Search for the strain along [010] under uniaxial stress that brings the density of Al4Ni3Pt (Pm) to 7.591 g/cm³, within 0.005 g/cm³. The values are calculated with PBE in VASP 6.6.1. Only the following settings are available: 0, +1, +2 and +3 %.

Start at 0 %. Result: 7.625 g/cm³.

Because stretching a crystal usually lowers its density and the current value is too high, the next setting to try is +1 %. This yields 7.591 g/cm³. That meets the tolerance, and the search stops after two runs.